Using r2SCAN in GPAW 26.7.0, we search for the pressure at which K2SeBr6 (Fm-3m) has a minimum direct gap of 2.171 eV, to within 0.007 eV. Calculations are available only at 0, 1, 2 and 3 GPa.

A first run at 0 GPa returns 2.231 eV.
At the extreme setting the first result was too high, which leaves settings on one side only. The next run, at 2 GPa, gave 2.130 eV.
From the last two runs, a linear estimate puts the target at about 1.2 GPa. The closest available setting is 1 GPa, which gives 2.171 eV.
With 2.171 eV at 1 GPa, the target is met after three runs.

The table below lists every run described above, in chronological order.

```
pressure (GPa)  minimum direct gap (eV)
0                                 2.231
2                                 2.130
1                                 2.171
```